### Search among crystals that contain silicon for a target elastic constant C13

Which of 13 crystals that contain silicon reaches an elastic constant C13 of 90.02 GPa? A deviation of up to 4.00 GPa is accepted. The candidates are calculated one after the other, using MACE-MPA-0+D3(BJ) in MACE.

For each candidate, the formation energy was calculated earlier. The table below collects these values.

\begin{tabular}{lr}
\hline
candidate & formation energy (eV/atom) \\
\hline
MgZn3Si2Sn2O12 (R3) & -2.17 \\
Cd2SiSnO6 (R3) & -1.91 \\
SiBiTe3 (P-31m) & -0.18 \\
Zr3Si3N8 (R3) & -1.17 \\
ScTaSi2O8 (I-4m2) & -3.16 \\
ZrSiGePbO8 (I-4) & -2.34 \\
SnSiO4 (P-3m1) & -2.00 \\
Au2HgSiTe4 (I-42m) & 0.01 \\
Sr2SiO4 (I4/mmm) & -3.10 \\
Be2SiGeP4 (I-4) & -0.33 \\
SiC5N8 (R-3m) & 0.79 \\
Si5SnC6 (P3m1) & -0.08 \\
Si3Pb3N8 (P-6) & -0.07 \\
\hline
\end{tabular}

Earlier results for crystals that contain silicon show a trend. Those with a higher formation energy mostly have a lower elastic constant C13. This guides the choice of candidates.

The first candidate is MgZn3Si2Sn2O12. Its elastic constant C13 comes out as 71.98 GPa. The value lies below the target. So the next candidate should have a lower formation energy. Sr2SiO4 is chosen, at −3.10 eV/atom. Its result is 91.72 GPa. This is the crystal looked for. The search concludes.